The aim is to find, among 14 crystals of space group P-3m1, a crystal whose elastic constant C44 is within 8.00 GPa of 80.82 GPa. Each candidate is calculated in turn with PET-OMat-S in UPET 0.3.1.

Earlier calculations give the following values of mean nearest-neighbour distance for the candidates.

```
candidate	mean nearest-neighbour distance (Å)
HfWN2	2.23
VCr2N3	2.05
Co2NiCu3	2.43
NaLiCu2Te2	2.77
W5Te8	2.73
VMnP2	2.33
KEuNi2As2	2.66
ScIn2N3	2.31
BaSrIn4Sb4	3.01
Ta2CrC3	2.17
TiMo2N3	2.16
Hf2VO6	2.13
BaSi2	2.74
Ni7IrSi4	2.34
```

Since earlier results for crystals of space group P-3m1 show that a larger mean nearest-neighbour distance mostly goes with a lower elastic constant C44, the choice follows this trend.

Co2NiCu3 comes first and gives 39.15 GPa. Being too low, the result calls for a smaller mean nearest-neighbour distance. ScIn2N3, with 2.31 Å, gives 81.37 GPa. This is the crystal sought, and the search ends.